Suppose we want the mean nearest-neighbour distance of Y2PTe2S (P-3m1) to be 2.78 Å, within 0.01 Å. At which pressure does this happen? We find out through calculations with PET-OMat-S, run in UPET. Only 0, 2, 4 and 8 GPa are available as settings for the runs, and any answer must be chosen from among them.

The first run is made at 4 GPa and gives a value of 2.76 Å. With a value that is too low, we can use what physics tells us to pick the next setting. In this case pressure usually brings the atoms closer together, which points toward 0 GPa, and that setting gives 2.81 Å. The last two runs define a straight line that crosses the target at around 2.4 GPa. At 2 GPa, the closest setting to that, the result is 2.78 Å. This is close enough to 2.78 Å to count as a match, so no further runs are needed. In total we made three runs.